Matching a set ionisation energy within a group of sheets that contain molybdenum

An ionisation energy of 5.193 eV, within 0.050 eV, is sought among 9 sheets that contain molybdenum. Candidates are calculated one after another with PBEsol in VASP.

For each candidate, the mean nearest-neighbour distance was calculated earlier. These values appear below.

| candidate | mean nearest-neighbour distance (Å) |
|---|---|
| WMoSe2S2 | 2.4360 |
| Mo3Te2Se4 | 2.5602 |
| CdMoTeO6 | 1.8696 |
| W2MoS6 | 2.3965 |
| W2MoSe6 | 2.5214 |
| MoS3 | 2.1887 |
| MoCl3 | 2.3819 |
| W2MoO6 | 2.0289 |
| W2MoTe6 | 2.7079 |

The search was guided by earlier results for sheets that contain molybdenum. In these, the ionisation energy is mostly lower where the mean nearest-neighbour distance is larger.

The first candidate is WMoSe2S2. Its ionisation energy is 5.496 eV.

The value is too high. The search moves to a larger mean nearest-neighbour distance. Mo3Te2Se4, with 2.5602 Å, gives 5.119 eV.

A straight line through the last two results puts the target at a mean nearest-neighbour distance of about 2.5358 Å. Of the remaining candidates, W2MoSe6 comes nearest, with 2.5214 Å. It gives 5.211 eV.

This is the crystal that was looked for. No further crystals were checked.